Screening crystals that contain nitrogen for a prescribed density

To identify which of 10 crystals that contain nitrogen has a density of 8.899 g/cm³ within 0.100 g/cm³, we compute the density of individual candidates sequentially with PET-OMat-S in UPET 0.3.1. For every candidate, the mean atomic mass is available beforehand and is summarized in the table.

| candidate | mean atomic mass (u) |
|---|---|
| ZrNb2CN2 (I4/mmm) | 53 |
| ZnGeN2 (Pmc2_1) | 42 |
| Si3Pb3N8 (P-6) | 58 |
| CrMo3N2 (C2/m) | 61 |
| YGa3N4 (P3m1) | 44 |
| ZrHf5N6 (P2/m) | 89 |
| MgGeN2 (I-42d) | 31 |
| In5B2N7 (R3m) | 50 |
| ZrHfTiN3 (Imm2) | 60 |
| ZrN (P6_3/mmc) | 53 |

Earlier results for crystals that contain nitrogen show that those with a higher mean atomic mass mostly also have a higher density. This tendency guides the choice of candidates.

We begin with MgGeN2, for which the density comes out as 4.293 g/cm³. With the result too low, CrMo3N2 is selected for its higher mean atomic mass (61 u). Its calculated value is 8.812 g/cm³. Accordingly, this is the crystal in question, and the search ends here.